The task is to find which of 12 crystals that contain antimony has a shear modulus of 20 GPa, within 1 GPa. The shear modulus is calculated for one candidate at a time with PET-OMAD-S in UPET.

The formation energy of each candidate is known from earlier calculations and is listed below.

```json
[
  {"candidate": "AlIn2SbAs2 (Imm2)", "formation energy (eV/atom)": -0.18},
  {"candidate": "CuSbS2 (R-3m)", "formation energy (eV/atom)": -0.17},
  {"candidate": "Al6SbAs4P (R3)", "formation energy (eV/atom)": -0.38},
  {"candidate": "Al2SbAs (P-3m1)", "formation energy (eV/atom)": -0.11},
  {"candidate": "In2Pt8Sb (P4/mmm)", "formation energy (eV/atom)": -0.34},
  {"candidate": "In4SbAs3 (P-43m)", "formation energy (eV/atom)": -0.15},
  {"candidate": "Sb2As2Te5Se (Cm)", "formation energy (eV/atom)": -0.08},
  {"candidate": "Bi3Sb2Te5 (R-3m)", "formation energy (eV/atom)": -0.07},
  {"candidate": "Al2Ga3Sb4As (Imm2)", "formation energy (eV/atom)": -0.15},
  {"candidate": "Sb2Se (I4_1/amd)", "formation energy (eV/atom)": -0.07},
  {"candidate": "Al4SbAs3 (P-43m)", "formation energy (eV/atom)": -0.33},
  {"candidate": "In3Sb2As (P3m1)", "formation energy (eV/atom)": -0.10}
]
```

Earlier results for crystals that contain antimony show that those with a higher formation energy mostly have a lower shear modulus. This guides the choice of candidates.

For the first candidate, In2Pt8Sb, the shear modulus comes out as 57 GPa. The result is too high. The next candidate therefore has a higher formation energy: Bi3Sb2Te5, at -0.07 eV/atom, which gives 12 GPa. Joining the two latest results by a straight line gives a formation energy of roughly -0.12 eV/atom for the target. Among those left, Al2SbAs, with -0.11 eV/atom, lies nearest. Its result is 28 GPa. From the last two results, a linear estimate locates the target at a formation energy of about -0.09 eV/atom. Sb2As2Te5Se, at -0.08 eV/atom, is the closest candidate left and gives 18 GPa. A straight line through the last two results places the target at a formation energy of about -0.09 eV/atom. Of the remaining candidates, In3Sb2As comes closest, at -0.10 eV/atom, and gives 20 GPa. This lies within the tolerance, which identifies this crystal as the one sought.